Searching crystals that contain sodium for a target refractive index

Which of these 9 crystals that contain sodium has a refractive index of 1.993, to within 0.010? We find out by calculating candidates one after another with PBE in Quantum ESPRESSO 7.5. We already have the band gap of every candidate from earlier calculations. The table sums it up.

| candidate | band gap (eV) |
|---|---|
| KNaZn2F6 (Fm-3m) | 3.65 |
| Na4H3Cl (Pm-3m) | 3.35 |
| NaInO2 (R-3m) | 1.92 |
| NaCl (P6_3/mmc) | 4.73 |
| Na4BrCl3 (Pm-3m) | 4.70 |
| Na3LiBr2Cl2 (Cmm2) | 4.27 |
| NaAgCl2 (R-3m) | 2.48 |
| Na2TiCl6 (Fm-3m) | 2.03 |
| NaHO (P2_1/m) | 2.82 |

For crystals that contain sodium, earlier results point to a trend: as the band gap goes up, the refractive index mostly goes down. So a larger band gap suggests a lower refractive index, and we pick accordingly.

Our first run is on Na2TiCl6, which gives 1.862. We fell short, so the next pick has a smaller band gap. That is NaInO2, with 1.92 eV, giving 1.998. This crystal fits the requirement, which wraps up the search after two runs.